Using GLLB-SC in GPAW, we look for the strain along [0001] under uniaxial stress at which AlB2P3 (P3m1) reaches a band gap of 0.87 eV, allowing 0.02 eV either way. The structures used here come from an earlier relaxation with PBE. Only a fixed set of settings is available for runs, namely -1, -0.5, 0, +0.5 and +1 %.

At 0 %, the first calculation gives 0.73 eV. That is too low, and from one run we cannot tell which way to go, so the second run is at +0.5 %. It gives 0.65 eV.

The last two runs, joined by a straight line, point to about -0.88 %. So we take -1 %, the closest available setting, which gives 0.87 eV. This falls inside the tolerance, so the search is finished.